Among 11 crystals of four elements, a crystal with an effective hole mass of 0.468 mₑ, within 0.040 mₑ, was sought. Candidates were calculated one after another using PBE in VASP 6.6.1.

Earlier calculations had already given minimum direct gap for every candidate. These values are listed below.

```
candidate    structure  minimum direct gap (eV)
RbLaZr2O6         Amm2                      3.5
Ga4In4As3P5         P1                      0.3
Pb4Te2SeS         P3m1                      1.0
Mg2Cd4SeS5        P3m1                      1.5
Mg2Zn5SeS6         R3m                      1.7
Ba4CaZr5O15       Cmmm                      3.3
Zn5CdSe2S4        P3m1                      1.3
MgZrAl2O6          R32                      3.7
BaAg2SnS4         I222                      1.0
Zn3Cd5SeS7         R3m                      1.1
Zr2HfTiO8           Cm                      3.0
```

For crystals of four elements, earlier results indicated that effective hole mass mostly rose with minimum direct gap, with a larger minimum direct gap giving a larger effective hole mass. Candidates were chosen accordingly. Zn3Cd5SeS7 was calculated first and gave 0.365 mₑ. The result was below the target, so the next candidate had a larger minimum direct gap. This was Zn5CdSe2S4 (1.3 eV), which gave 0.342 mₑ. Contrary to the rule of thumb, Zn5CdSe2S4 moved the result away from the target. This showed that minimum direct gap alone did not decide the outcome, and the search went on. To bring the value up toward the target, Mg2Cd4SeS5 was taken next for its larger minimum direct gap of 1.5 eV. The result was 0.491 mₑ. This crystal met the tolerance, and the search ended with it. In total, three runs were made.